We have 12 crystals of four elements and want one with a c-axis lattice thermal conductivity at 300 K of 6.7 W/(m K), allowing 0.6 W/(m K). Calculations with r2SCAN in the unnamed code are made for one candidate at a time. For every candidate the mean atomic mass is known beforehand, and we list it below.

```
candidate,structure,mean atomic mass (u)
AlGaInAs3,P3m1,73
Mg2ZnCdS4,P3m1,44
CdAg2GeTe4,I-42m,114
Zn2AlAgSe4,I-42m,73
Cu2AgPSe4,I-42m,73
ZnCu2SiS4,I-4,44
CdAg2SiSe4,I-42m,84
Al6SbAs4P,P3m1,51
Cu2ZnSnS4,P-42c,55
Ga6SbAs3P2,P3m1,69
Ga6Sb2AsP3,P3m1,69
Zn4Te2SeS,P3m1,78
```

Among crystals of four elements, a higher mean atomic mass has mostly gone together with a lower c-axis lattice thermal conductivity at 300 K in earlier results, and this guides our choice. Starting with Ga6SbAs3P2, we obtain 15.1 W/(m K). Since we are above the target, we choose a crystal with a higher mean atomic mass. CdAg2SiSe4, at 84 u, gives 0.5 W/(m K). A linear estimate from the last two results points to a mean atomic mass of about 78 u. Of those left, Zn4Te2SeS is nearest at 78 u. It gives 6.6 W/(m K). That is close enough to the target of 6.7 W/(m K), so this crystal is our answer.